**Share of Mn replaced by W required for a target volume per atom in MnB2 (R-3m)**

Target: a volume per atom of 8.907 Å³ for MnB2 (R-3m), within 0.060 Å³. Parameter: share of Mn replaced by W. Method: PBEsol in GPAW. Runs are limited to 0, 50, 75 and 100 %.

A first calculation at 0 % yields 7.503 Å³.

The first run used a setting at one end of the range, and its result was too low. Only settings on one side of it remain, so 50 % is run next. It gives 8.399 Å³.

A straight line through the last two points meets the target at about 78 %, so the next run is at 75 %, the nearest available setting. It gives 8.739 Å³.

The last step went in the right direction but not far enough, so the next run is at 100 %. It gives 9.057 Å³.

Of the available settings, 75 % and 100 % are neighbours whose results lie on either side of the target of 8.907 Å³, both outside the tolerance. 100 % gives the closest value, 9.057 Å³. The target would be reached at about 88 % on a straight line between the two results.